Question: which of 16 crystals that contain cerium has a maximum zone-centre phonon frequency without LO shift of 437.01 cm⁻¹, within 20.00 cm⁻¹? The maximum zone-centre phonon frequency without LO shift is calculated for one candidate at a time with SevenNet-0 in SevenNet 0.13.0.

Below are the candidates with their volume per atom, obtained in earlier calculations.

```
candidate	structure	volume per atom (Å³)
Ce2YO3	P-3m1	15.04
CeIn2PbO6	R32	14.39
CeSc2PbO6	R32	13.53
Ce2AsO2	I4/mmm	18.84
Sr2CeWS6	P4/mmm	25.68
LaCeCd3Pb3	P-4m2	28.12
CeNiAs	P6_3/mmc	19.36
CeSO	half-Heusler	18.47
CeWPb2S6	P4/mmm	26.20
CeTeO	half-Heusler	25.13
Ce2NbVO8	I-4	13.16
Ce2ZrS6	P-3m1	22.64
CeO2	fluorite	13.60
CeGd3O4	Amm2	19.48
K3CeF6	Fm-3m	22.48
Ce2InO2	I4/mmm	21.12
```

Among crystals that contain cerium, a larger volume per atom has mostly gone with a lower maximum zone-centre phonon frequency without LO shift in earlier results, and the search uses this as a guide.

First up is Ce2InO2, at 355.81 cm⁻¹.

The value is below target. A smaller volume per atom should help, so Ce2AsO2 (volume per atom 18.84 Å³) was run next and gives 417.68 cm⁻¹.

Since this crystal fits, the search stops after two runs.